## CaZr3Pb2O9 (P4mm): volume per atom against biaxial strain in the (001) plane

This search varies the biaxial strain in the (001) plane for CaZr3Pb2O9 (P4mm). The target is a volume per atom of 14.23 Å³, give or take 0.01 Å³. The calculations use PBEsol in Quantum ESPRESSO 7.5. The runs are limited to -1.5, -1, -0.5 and 0 %.

The search begins with a run at 0 %, which gives 14.28 Å³.

The current value is too high. The next setting follows from physics, because stretching a crystal usually gives it more volume. We choose -1 %. It yields 14.18 Å³.

By a linear estimate, the target lies at about -0.50 %. The next run is at -0.5 %, the nearest available setting. It yields 14.22 Å³.

The tolerance is met, so the search ends. It took three runs in total.